It is to be determined at which pressure a density of 3.234 g/cm³ ± 0.010 g/cm³ is obtained for Sc (hcp). PBEsol calculations are run in VASP for this. No settings other than 0, 1.5, 3 and 6 GPa are accessible for the runs.

The first run is made at 0 GPa, and 3.158 g/cm³ is obtained. Because pressure raises the density, a value that is too low indicates on which side the next setting should lie. The setting 1.5 GPa was taken and yielded 3.239 g/cm³. The target of 3.234 g/cm³ is reached within the tolerance. No further settings were tried.